A wanted mean nearest-neighbour distance for Pd (fcc), reached by changing the pressure

At which pressure does the mean nearest-neighbour distance of Pd (fcc) come to 2.739 Å? The tolerance is 0.002 Å. Runs are done with r2SCAN in VASP 6.6.1. The available settings are 0, 2.5, 5 and 7.5 GPa. No others can be run.

At 0 GPa, the first calculation gives 2.766 Å. Pressure usually brings the atoms closer together. The value so far is too high. So 5 GPa is tried next. It gives 2.743 Å.

The change was in the right direction. A further step to 7.5 GPa gives 2.732 Å. Result: no available setting fits. The target of 2.739 Å falls between 5 GPa and 7.5 GPa. Neither result is within the tolerance. Best result: 5 GPa, with 2.743 Å. A straight line between the two would hit the target near 5.9 GPa.